**Screening of crystals that contain aluminium for a target formation energy**

Among 12 crystals that contain aluminium, a crystal with a formation energy of -0.8889 eV/atom (tolerance 0.0400 eV/atom) was sought. Each candidate was calculated in turn with PBEsol in VASP. The mean atomic mass of each candidate was already known and is listed below.

| candidate | structure | mean atomic mass (u) |
|---|---|---|
| AlGa2SbN4 | P3m1 | 43.0 |
| Al2Ga4As3P3 | P1 | 54.2 |
| Al6As5P | P3m1 | 47.3 |
| Al2CO | P-6m2 | 20.5 |
| AlAgPtRu | F-43m | 107.8 |
| AlCoNi | P3m1 | 48.2 |
| YMn2Al3 | P6/mmm | 46.6 |
| AlIn7Sb2N6 | Pm | 72.4 |
| LaSc2AlO6 | P4/mmm | 35.2 |
| AlGaRu4O8 | F-43m | 44.9 |
| Al3NiPtRh | P4mm | 72.9 |
| LaAlSi | P-6m2 | 64.7 |

For crystals that contain aluminium, earlier results indicated that the formation energy was mostly higher where the mean atomic mass was higher. The search made use of this.

The initial candidate, LaSc2AlO6, yielded a formation energy of -2.5853 eV/atom. The value was below the target. Al3NiPtRh followed, with a higher mean atomic mass of 72.9 u, and yielded -0.8954 eV/atom. The requirement was met, and no further crystals were examined.